At what biaxial strain in the (001) plane does the maximum zone-centre phonon frequency without LO shift of Zn2Si (antifluorite) reach 252.39 cm⁻¹, within 0.80 cm⁻¹? Calculations with PBEsol in GPAW answer this question. The available runs are limited to -2, -1, 0, +1 and +2 %.

The search starts at 0 %, where the value is 254.11 cm⁻¹.
The result lies above the target. A single run cannot reveal the trend, so the next run is at +2 %. The value there is 248.01 cm⁻¹.
A linear estimate from the last two runs puts the target near +0.6 %. We run at +1 %, the closest available setting, and obtain 249.97 cm⁻¹.
The search therefore finds no suitable setting. The target of 252.39 cm⁻¹ lies between the results of the adjacent settings 0 % and +1 %. Both lie outside the tolerance. The closer one is 0 %, which yields 254.11 cm⁻¹. Interpolating linearly between the two gives about +0.4 %.